### Screening crystals of two elements by elastic constant C33

We looked for a crystal among 9 crystals of two elements whose elastic constant C33 is 209 GPa, within 20 GPa, calculating one candidate at a time using r2SCAN in VASP. The volume per atom of each candidate is known from earlier calculations and listed below.

```
candidate	structure	volume per atom (Å³)
Ta2N	P-31m	13.3
CrSi2	P6_422	11.6
RuSn2	I4/mcm	19.5
VO2	rutile	9.8
TaP	I4_1md	15.8
CaGe2	R-3m	23.4
Ba3P	P6_3/mcm	58.8
HfSe	WC type	19.2
TiAs	P6_3/mmc	17.3
```

Within crystals of two elements, the volume per atom and the elastic constant C33 have mostly moved in opposite directions in earlier results: a larger volume per atom, a lower elastic constant C33. That helps decide where to look.

1. A first calculation for HfSe yields an elastic constant C33 of 258 GPa.
2. Too high, so we looked for a larger volume per atom. The choice is CaGe2, whose volume per atom is 23.4 Å³, and the result is 91 GPa.
3. A linear estimate from the last two results points to a volume per atom near 20.4 Å³. The closest remaining candidate is RuSn2, at 19.5 Å³, which yields 218 GPa.

This crystal meets the target of 209 GPa and is the one we wanted. The search took three runs.